# Tuning the minimum optical phonon frequency of Al2NiRu (P4/mmm) by biaxial strain in the (001) plane

The aim is to find the biaxial strain in the (001) plane at which the minimum optical phonon frequency of Al2NiRu (P4/mmm) reaches 163 cm⁻¹, within 1 cm⁻¹. Calculations with PBE in VASP are used to answer this. Runs can be carried out at -1.6, -0.8, 0, +0.8 and +1.6 %, and at no other settings.

A first calculation is made at 0 % and gives 158 cm⁻¹.

Because the value falls short of the target and one run gives no direction, the next calculation is made at -1.6 %, with the result 166 cm⁻¹.

A straight line through the last two runs reaches the target at about -1.00 %. The nearest available setting is -0.8 %, which gives 162 cm⁻¹.

The result is close enough to the target value of 163 cm⁻¹, so the search ends after three runs.